The task is to find, among 12 crystals of space group Fm-3m that contain oxygen, one with a density of 7.58 g/cm³ ± 0.10 g/cm³. Candidates are calculated one after another with PBEsol in VASP. The mean atomic mass of each candidate is already known and is listed below.

```
candidate  mean atomic mass (u)
TaAlSn2O6                    54
NaLaTi2O6                    35
Ca2TiSnO6                    34
SrGe2PbO6                    54
PbAsO3                       66
Ca2ZrPbO6                    47
Ce2AlFeO6                    46
Nd2AlFeO6                    47
NaCeTi2O6                    35
Ba2ReWO6                     74
BaGe2PbO6                    59
CaGe2PbO6                    49
```

For crystals of space group Fm-3m that contain oxygen, earlier results suggest that the mean atomic mass and the density mostly rise together. Candidates with a higher mean atomic mass are therefore expected to have a higher density.

The first run is for Ba2ReWO6 and gives 9.50 g/cm³.

Because the last result exceeds the target, BaGe2PbO6 is taken next for its lower mean atomic mass of 59 u. Its result is 8.36 g/cm³.

Joining the last two results by a straight line gives a mean atomic mass of roughly 49 u for the target. The nearest candidate left is CaGe2PbO6 (49 u), and it gives 7.43 g/cm³.

The value is too low. We move to a higher mean atomic mass and take TaAlSn2O6 (54 u), which gives 7.61 g/cm³.

The deviation is within the tolerance. The crystal sought has therefore been found after four runs.